Among 10 crystals of space group Pmmm, which reaches an effective electron mass of 0.308 mₑ to within 0.020 mₑ? Calculations with VASP at the r2SCAN level, one crystal at a time, decide it. Earlier calculations give the band gap of each candidate:

| candidate | band gap (eV) |
|---|---|
| K3NaH4 | 3.34 |
| Zr2SiSnO8 | 2.18 |
| Rb3NaH4 | 2.83 |
| HfTi2SiO8 | 1.73 |
| ZrGeO4 | 1.63 |
| Cs2CdPbBr5Cl | 1.16 |
| BaSrHfTiO6 | 2.80 |
| GeSn3O8 | 1.54 |
| SrCaAsCl | 0.46 |
| SrCaHfSnO6 | 4.37 |

The choice is guided by earlier results for crystals of space group Pmmm: where the band gap is larger, the effective electron mass is mostly larger.

First up is GeSn3O8: 0.213 mₑ. Below the target, hence Zr2SiSnO8 next, whose band gap of 2.18 eV is larger. Result: 0.557 mₑ. The last two results, joined by a straight line, suggest a band gap of roughly 1.72 eV. The remaining candidate nearest to it, HfTi2SiO8 at 1.73 eV, yields 1.011 mₑ. With HfTi2SiO8, the value went the wrong way, which shows that the band gap is not the only factor. We go on. Since the value is too high, we pick ZrGeO4 with its smaller band gap (1.63 eV) and obtain 0.315 mₑ. That is within tolerance. This crystal is the one looked for, and the search ends.